At which biaxial strain in the (001) plane would the mean nearest-neighbour distance of TiCoF6 (Fm-3m) come to 1.857 Å, within 0.002 Å? We answered this with PBEsol runs in the unnamed code. The available runs covered -4.5, -3, -1.5 and 0 % and no other settings.

Starting at 0 %, we obtained 1.887 Å. Because stretching a crystal usually moves its atoms apart, and the value so far was too high, we moved to −3 %. It gave 1.857 Å. This met the target of 1.857 Å within the tolerance after two runs in total.